The question is which of 8 crystals of space group C222 that contain lead has a density of states near the Fermi level of 0.433 states/eV per atom, within 0.003 states/eV per atom. The density of states near the Fermi level is calculated with PBEsol in VASP, one candidate at a time.

The table below lists the candidates together with their volume per atom, taken from earlier calculations.

\begin{tabular}{lr}
\hline
candidate & volume per atom (Å³) \\
\hline
CdNiPb8 & 27.749 \\
SiGePb2 & 24.168 \\
Ga5Pb3 & 23.159 \\
In5Pb3 & 27.502 \\
Sn5Pb3 & 28.473 \\
Si5Pb3 & 21.398 \\
AuPdPb4Sb4 & 26.371 \\
Ge5Pb3 & 23.359 \\
\hline
\end{tabular}

For crystals of space group C222 that contain lead, earlier calculations indicate that the density of states near the Fermi level is mostly higher where the volume per atom is larger. The search made use of this.

A calculation for AuPdPb4Sb4, the first candidate, yields 0.480 states/eV per atom. The result lies above the target, and the search moves to a smaller volume per atom. For Ga5Pb3 (23.159 Å³) the calculation yields 0.436 states/eV per atom. Its result meets the target of 0.433 states/eV per atom within the tolerance, which identifies it as the crystal sought.